# Finding the pressure that gives Sc3InN4 (Pm-3m) a chosen density

At which pressure does the density of Sc3InN4 (Pm-3m) reach 6.113 g/cm³, within 0.020 g/cm³? Calculations with LDA in the unnamed code answer this. The possible settings are 0, 5, 10, 15 and 20 GPa. Values between them were not calculated.

At 0 GPa, the first result is 5.649 g/cm³.

So far the value was too low. The search moved to 5 GPa because pressure raises the density. This run gave 5.774 g/cm³.

A linear estimate from the last two runs puts the target near 18.6 GPa. The closest setting is 20 GPa, which gives 6.105 g/cm³.

This is within the tolerance, and the search ended.